This section finds the strain along [100] under uniaxial stress at which Sc2Al2InN5 (Immm) has a mean nearest-neighbour distance of 2.09 Å, within 0.01 Å. The runs use PBEsol in VASP 6.6.1. Runs are available only at -3, -1.5, 0, +1.5 and +3 %.

The first setting is +1.5 %. It gives 2.13 Å. So far the value is too high. It is known that stretching a crystal usually moves its atoms apart. The search therefore moves to 0 %, which gives 2.12 Å.

A straight line through the last two points crosses the target at about -4.5 %. The run at -3 %, the nearest setting, gives 2.09 Å. The target is met at -3 %, with 2.09 Å. In total, three runs were made.